Ir (fcc): solving for the strain along [110] under uniaxial stress at a given Fermi velocity

The task is to find the strain along [110] under uniaxial stress that puts the Fermi velocity of Ir (fcc) at 8.115 ×10⁵ m/s, with a tolerance of 0.008 ×10⁵ m/s. We calculate with r2SCAN+rVV10, using VASP. The available settings are -0.8, 0, +0.8 and +1.6 %. There are no runs at any other setting.

At 0 %, the result is 8.084 ×10⁵ m/s. Too low, and one run alone gives no direction. At -0.8 % the result is 8.120 ×10⁵ m/s. This lies within the tolerance of the target, and the search is done. For exactly 8.115 ×10⁵ m/s, interpolation between runs gives about -0.689 %.